Biaxial strain in the (0001) plane and the strain normal to the plane of Ca4Li2ZnCd (R-3m)

For Ca4Li2ZnCd (R-3m), the biaxial strain in the (0001) plane is varied until the strain normal to the plane reaches 2.1 %, within 0.2 %. Each value comes from PBEsol in VASP 6.6.1. Runs are only possible at the settings -3, -1.5, +1.5 and +3 %.

We start at -1.5 % and obtain 1.0 %.
A crystal that is stretched in a plane usually gets thinner across it. With the value so far too low, the search continues at -3 %, which yields 2.0 %.
That is close enough to the target of 2.1 %, and no further runs are needed.